Among 10 crystals that contain tin, one with a mean nearest-neighbour distance within 0.0200 Å of 2.6048 Å is sought. Calculations are performed with PBEsol in VASP for a single candidate at a time.

As a basis for the selection, the table lists the previously known mean atomic mass of each candidate.

| candidate | structure | mean atomic mass (u) |
|---|---|---|
| Si2Sn | I-4m2 | 58 |
| Ni3Cu3Sn2 | Amm2 | 76 |
| FeSnBi2O6 | R3 | 69 |
| MnRh2Sn | Heusler | 95 |
| Ag2AuSn3 | Fmm2 | 128 |
| Si6GeSn | Pm | 45 |
| PtSn4 | Ccce | 134 |
| MgAgSn | half-Heusler | 84 |
| MgSnSbP | I2_12_12_1 | 74 |
| GaSn | wurtzite | 94 |

In earlier results for crystals that contain tin, the crystals with a higher mean atomic mass mostly also have a larger mean nearest-neighbour distance. The search makes use of this.

The first candidate is Si6GeSn, with a calculated mean nearest-neighbour distance of 2.3832 Å.

This is too low, so a crystal with a higher mean atomic mass is taken next. The choice is MgSnSbP, with a mean atomic mass of 74 u, and it gives 2.6167 Å.

Accordingly, this is the crystal sought, and the search is concluded.